Setting the transverse strain of ScIn3O6 (R3) by varying the strain along [11-20] under uniaxial stress

This part of the report searches for the strain along [11-20] under uniaxial stress that gives ScIn3O6 (R3) a transverse strain of -0.69 %, within 0.07 %, based on calculations with LDA in VASP. Only the settings -2, -1, +1 and +2 % were available for the runs.

The first run, at -1 %, gives 0.38 %. It is known that a crystal that is stretched in one direction usually shrinks across it. As the current value was too high, this pointed towards +1 %, and that run returned -0.36 %. A straight line through the last two runs reaches the target at about +1.9 %, so the next run was made at the nearest available setting, +2 %, which gives -0.71 %. This is close enough to the target of -0.69 %, so the search ended after three runs.